Question: at what biaxial strain in the (001) plane is the band gap of ZrHf3O8 (P-42m) equal to 5.98 eV, within 0.02 eV? Method: HSE06@PBE calculations with GPAW 26.7.0. The crystal structures were relaxed beforehand with another method, PBEsol. Only the settings -1, 0, +1 and +2 % are available for runs.

The first run, at 0 %, gives 6.41 eV. The result lies above the target. A second run at -1 % shows which way to go: it gives 6.43 eV. The result moved away from the target. The next run is on the other side, at +2 %, and gives 5.99 eV. This is within the tolerance, so the search stops here.